Which share of Ga replaced by Al gives Ga3InO6 (R3) a mean nearest-neighbour distance of 1.9102 Å? A deviation of up to 0.0030 Å is accepted. The mean nearest-neighbour distance is calculated with SevenNet-l3i5 in SevenNet. Only 0, 33.3, 66.7 and 100 % are open to calculation.

A first calculation at 66.7 % gives 1.9254 Å.

The value is too high, and one point gives no direction. A second run at 100 % gives 1.9109 Å.

This is within the tolerance. The search ends.